# Search over thickness of a film with (110) faces for a target electron affinity of InP (zinc blende)

Which thickness of a film with (110) faces gives InP (zinc blende) an electron affinity of 4.23 eV within 0.03 eV? Calculations with PBEsol in Quantum ESPRESSO answer this. No settings other than 4.2, 8.3, 12.5 and 16.6 Å can be run.

Starting from 8.3 Å gives 3.97 eV.

The result falls short of the target. A run at 4.2 Å shows which way to move, giving 3.68 eV.

The last step went the wrong way, so the next run is at 12.5 Å, on the other side. It gives 4.13 eV.

The last step did not go far enough. Continuing in the same direction to 16.6 Å yields 4.22 eV.

This meets the target within the tolerance, which ends the search.

The runs, in the order in which they were made:

```
thickness (Å)  electron affinity (eV)
8.3                              3.97
4.2                              3.68
12.5                             4.13
16.6                             4.22
```